Goal: find, among 9 films with (100) faces that contain oxygen, a crystal whose work function is 3.97 eV give or take 0.10 eV. Method: PBEsol, code: Quantum ESPRESSO, one crystal per run. Earlier calculations give the mean nearest-neighbour distance for each candidate, as listed below.

| candidate | crystal structure | film | mean nearest-neighbour distance (Å) |
|---|---|---|---|
| TiRuO4(100) | P-42_1m | 4.6 Å | 1.828 |
| TiO(100) | C2/m | 12.3 Å | 2.021 |
| Ba2Mn2Se2OF2(100) | I4/mmm | 8.5 Å | 2.361 |
| HfNbO4(100) | P-42_1m | 4.8 Å | 1.906 |
| Sb2PClO(100) | P4/nmm | 5.8 Å | 2.413 |
| TiCrO4(100) | Cmmm | 9.6 Å | 1.847 |
| NbRuO4(100) | Cmmm | 6.5 Å | 1.914 |
| IrO2(100) | rutile | 11.2 Å | 1.951 |
| NbVO4(100) | I-4m2 | 5.8 Å | 1.882 |

Earlier results for films with (100) faces that contain oxygen show that those with a larger mean nearest-neighbour distance mostly have a smaller work function. We use this to guide the choice among the candidates.

Our first calculation is for Ba2Mn2Se2OF2(100): 2.96 eV. Since we fell short, we look for a smaller mean nearest-neighbour distance. TiO(100), at 2.021 Å, gives 3.25 eV. Below target, so we go to HfNbO4(100), whose mean nearest-neighbour distance is smaller at 1.906 Å. Result: 3.82 eV. The linear estimate says a mean nearest-neighbour distance of about 1.876 Å. We pick NbVO4(100), whose mean nearest-neighbour distance of 1.882 Å is the closest available, and obtain 3.98 eV. This is close enough to the target of 3.97 eV, and the search ends with this crystal after four runs.